### Selecting one of the crystals that contain hafnium by its maximum zone-centre phonon frequency without LO shift

Among 12 crystals that contain hafnium, the aim is to find one whose maximum zone-centre phonon frequency without LO shift is 801 cm⁻¹, within 20 cm⁻¹. Each candidate is calculated in turn with PET-MAD-S 1.6 using UPET 0.3.1.

The table below lists the mean nearest-neighbour distance of every candidate, taken from earlier calculations.

\begin{tabular}{lrr}
\hline
candidate & structure & mean nearest-neighbour distance (Å) \\
\hline
HfTi4CN4 & Imm2 & 2.1321 \\
Zr3HfN4 & C2/m & 2.2695 \\
HfTiSi2Ge2 & C2 & 2.6261 \\
HfPt4Ge & P-6m2 & 2.6514 \\
Hf2SnN4 & Imma & 2.1022 \\
HfNF & P-1 & 2.0566 \\
ZrHf3CN3 & Pmm2 & 2.2672 \\
Zr3Hf3N8 & Imm2 & 2.1113 \\
Hf5CN4 & C2/m & 2.2485 \\
ZrHfNb2N4 & P-6m2 & 2.2307 \\
HfTi2C3 & I4/mmm & 2.1607 \\
HfSiSn2O8 & R3m & 1.7838 \\
\hline
\end{tabular}

The choice is guided by a trend seen in earlier results for crystals that contain hafnium: those with a larger mean nearest-neighbour distance mostly show a lower maximum zone-centre phonon frequency without LO shift.

1. Starting with HfTiSi2Ge2, the maximum zone-centre phonon frequency without LO shift comes out at 352 cm⁻¹.
2. To bring the value up, a crystal with a smaller mean nearest-neighbour distance is chosen: HfTi2C3, at 2.1607 Å. It gives 661 cm⁻¹.
3. The value falls short of the target. Next is HfNF, which has a smaller mean nearest-neighbour distance (2.0566 Å), and it gives 891 cm⁻¹.
4. A straight line through the last two results puts the target at a mean nearest-neighbour distance of about 2.0973 Å. Among the crystals left, Hf2SnN4 comes nearest, at 2.1022 Å, and gives 822 cm⁻¹.
5. To bring the value down, a crystal with a larger mean nearest-neighbour distance is chosen: HfTi4CN4, at 2.1321 Å. It gives 598 cm⁻¹.
6. The result is below the target. The next candidate, Zr3Hf3N8, has a smaller mean nearest-neighbour distance of 2.1113 Å and gives 804 cm⁻¹.

At 804 cm⁻¹, Zr3Hf3N8 meets the target, and the search is complete after six runs.